Here is how I searched 13 crystals that contain oxygen for a mean nearest-neighbour distance of 2.133 Å, to within 0.007 Å. Each candidate was calculated separately with PBE in VASP 6.6.1.

For guidance I used the known mean atomic mass of each candidate, given in this table.

| candidate | structure | mean atomic mass (u) |
|---|---|---|
| BaSrVSnO6 | P3m1 | 49.1 |
| VCrO3 | R32 | 30.2 |
| VGaPb2O6 | P4/mmm | 63.1 |
| MgZnGeSnO6 | R3 | 37.7 |
| V2CdP4O14 | P-1 | 26.8 |
| La3YAl4O12 | Im-3m | 40.3 |
| Ca2NbVO6 | P4/mmm | 32.0 |
| PdO2 | fluorite | 46.1 |
| MgZn2O3 | R3 | 33.8 |
| V3MnAg2O8 | R3m | 39.4 |
| Mg4Cu3O7 | R-3m | 28.6 |
| MgCu2O3 | Cmc2_1 | 33.2 |
| Ba3ZrTi2O9 | Amm2 | 49.5 |

For crystals that contain oxygen, previous results suggest that a higher mean atomic mass tends to mean a larger mean nearest-neighbour distance, and I picked candidates accordingly.

The first candidate was VCrO3. Its mean nearest-neighbour distance is 1.970 Å. That was too low. I tried La3YAl4O12 next, with a mean atomic mass of 40.3 u, which is higher, and found 2.049 Å. Joining the last two results with a straight line, I expected the target at a mean atomic mass of roughly 51.0 u. So I took Ba3ZrTi2O9 (49.5 u) and got 2.135 Å. So this one fits, and I did not need to look further.